At which biaxial strain in the (11-20) plane does the minimum optical phonon frequency of CdZnS2 (P3m1) come to 53.56 cm⁻¹, within 0.50 cm⁻¹? This is determined below with PBEsol in VASP 6.6.1. The settings considered here are restricted to -3, -2, -1 and 0 %.

At 0 %, a value of 56.52 cm⁻¹ is obtained. The first calculation used the setting at one end of the range and gave a value above the target. The search was accordingly restricted to the remaining side, where -1 % yielded 53.86 cm⁻¹. The target is thus reached within the tolerance, and the search was completed after two runs.